Search over share of S replaced by Se for the target volume per atom of YS (rock salt)

The goal is the share of S replaced by Se that brings the volume per atom of YS (rock salt) to 22.9 Å³, with a tolerance of 0.1 Å³. The runs use PBEsol in GPAW. We can run calculations only at 0, 33.3, 66.7 and 100 %.

The first run, at 0 %, gives 20.3 Å³. An extreme setting gives the first value, and that value is too low. The search therefore continues on the one remaining side with 33.3 %, which returns 21.2 Å³. A linear estimate from the last two runs puts the target near 96 %. We run at 100 %, the closest available setting, and obtain 22.9 Å³. The target of 22.9 Å³ is met within the tolerance, so no further run is needed.

All runs described above appear in the table below, in the order in which they ran.

| share replaced (%) | volume per atom (Å³) |
|---|---|
| 0 | 20.3 |
| 33.3 | 21.2 |
| 100 | 22.9 |